For SnS2 (Fd-3m), which strain along [001] under uniaxial stress brings the minimum direct gap to 0.812 eV, within 0.010 eV? We calculate it with LDA, using CP2K 2026.2. Only -3.6, -2.4, -1.2 and 0 % are possible settings for a run here.

At 0 % the result is 1.078 eV.

The first run used an end of the available range and gave a value above the target. Only settings on one side remain, so -2.4 % is run next. It gives 0.894 eV.

Fit a straight line to the last two results and the target lands at roughly -3.5 %. At -3.6 %, the nearest setting, we get 0.817 eV.

The result matches 0.812 eV within the tolerance, which ends the search after three runs.